The question here is which pressure gives FeCoNi6B4 (Amm2) a volume per atom of 8.50 Å³, within 0.02 Å³. We calculate the volume per atom with PET-OMat-S, using UPET 0.3.1. For this question, the available settings are 0, 4, 8 and 12 GPa, and we cannot compute any values in between.

We begin with a run at 0 GPa, which gives 8.75 Å³. The current value is too high, and pressure lowers the volume per atom. The next setting is therefore 8 GPa. It returns 8.49 Å³. This lies within the tolerance of the target, so the search ends after two runs. An interpolation between the runs gives about 7.69 GPa as the setting for exactly 8.50 Å³.